To find the strain along [100] under uniaxial stress that brings the volume per atom of TiTaC2 (P4/mmm) to 10.695 Å³ (within 0.009 Å³), I ran a series of r2SCAN calculations in VASP. The only settings I can do runs at are -1, 0, +1 and +2 %.

My first run was at +2 %, which gives 10.820 Å³.

The current value is too high. I went to 0 % because stretching a crystal usually gives it more volume, and that run returned 10.695 Å³.

That is within the tolerance, so I stopped there.